Matching a target elastic constant C13 within a set of crystals of space group R3c

13 crystals of space group R3c are candidates. Goal: elastic constant C13 105.37 GPa within 5.00 GPa. The elastic constant C13 of each is computed in turn with PET-OMat-S in UPET 0.3.1.

Mean nearest-neighbour distance from earlier calculations, by candidate:

\begin{tabular}{lr}
\hline
candidate & mean nearest-neighbour distance (Å) \\
\hline
K3NbSe4 & 2.7803 \\
CoRuO3 & 1.9928 \\
CrCoO3 & 1.9357 \\
MgSiO3 & 1.8215 \\
GaInS3 & 2.4367 \\
AlInS3 & 2.4470 \\
MnGeO3 & 1.9418 \\
Au3PS3 & 2.2500 \\
Ag3BiS3 & 2.4629 \\
AlGaS3 & 2.4043 \\
TiInO3 & 2.0066 \\
MnPtO3 & 2.0660 \\
ZnSiO3 & 1.8383 \\
\hline
\end{tabular}

Earlier results for crystals of space group R3c show that those with a larger mean nearest-neighbour distance mostly have a lower elastic constant C13. This guides the choice of candidates.

Starting with Au3PS3, the calculation gives 24.90 GPa. The value is too low. MgSiO3, with a smaller mean nearest-neighbour distance of 1.8215 Å, comes next and gives 105.48 GPa. This crystal matches the target of 105.37 GPa. The search ends after two runs.